## Screening crystals of four elements by formation energy

Which of 11 crystals of four elements has a formation energy of −1.30 eV/atom, within 0.05 eV/atom? To answer this, PBEsol calculations in GPAW were run for one candidate at a time.

Each candidate's mean atomic mass was available in advance and is tabulated here.

```
candidate    structure  mean atomic mass (u)
ZrV2SnH2          Pmm2                 52.31
CaCoSeO           Cmcm                 48.50
Rb2AgBiBr6      P4/mmm                 96.72
FeCoAuPd          Pmmm                104.54
CaZnSi2O6         C2/c                 25.76
NaAgH2O2            Pm                 27.48
AlIn2Bi2P        I-4m2                117.59
Cs6ZnSnS6           Cm                 83.85
Na2CoNiO4         C2/m                 28.45
Sn4TeSe2S         C2/m                 99.06
MnAl5Co2Ni2     P4/mmm                 42.51
```

Among crystals of four elements, a higher mean atomic mass had mostly gone with a higher formation energy in earlier results. The search used this as a guide, within crystals of four elements only.

The search began with CaZnSi2O6, which gave −2.64 eV/atom. Since the value fell short of the target, Cs6ZnSnS6 was chosen for its higher mean atomic mass of 83.85 u. Its result was −1.08 eV/atom. Too high. A lower mean atomic mass was sought, and CaCoSeO, at 48.50 u, gave −1.32 eV/atom. It matched −1.30 eV/atom within the tolerance, which identified it as the crystal looked for. The search took three runs.